We want to find, among 13 crystals that contain silver, one with a bulk modulus of 70.38 GPa, give or take 5.00 GPa. I calculate the bulk modulus with PET-OMat-S in UPET 0.3.1 for one candidate after the other.

We already have the formation energy of each candidate from earlier calculations. I have listed them here:

| candidate | formation energy (eV/atom) |
|---|---|
| AgW3 (Immm) | 0.56 |
| Ag2PtIr3 (P4mm) | 0.07 |
| Ni8Cu2Ag2SnSb3 (I4/mmm) | -0.05 |
| Ca3Ag3AsP2 (P-62c) | -0.76 |
| Al3NiAg2 (P4/mmm) | -0.23 |
| Cu2AgRh (Pmm2) | 0.17 |
| YAg3B (Pm-3m) | 0.11 |
| Sc2Ag2Sn (P4/mbm) | -0.36 |
| Al2NiCu2Ag3 (Amm2) | -0.08 |
| InAgSe2 (R-3m) | -0.34 |
| NbCo2Ag (Heusler) | 0.16 |
| Gd2AgGe2 (P4/mbm) | -0.71 |
| Al7Ag (R-3m) | -0.01 |

The choice was guided by earlier results for crystals that contain silver, where those with a higher formation energy mostly had a higher bulk modulus. The first calculation, for Ag2PtIr3, gave 192.48 GPa. That is too high, so the next candidate has a lower formation energy: Ca3Ag3AsP2, with -0.76 eV/atom. It gave 63.78 GPa. A linear estimate from the last two results points to a formation energy of about -0.72 eV/atom. I took Gd2AgGe2, the nearest of those left with -0.71 eV/atom, and got 69.11 GPa. Since that is close enough to 70.38 GPa, this crystal is the one the search was meant to find, and the search ends after three runs.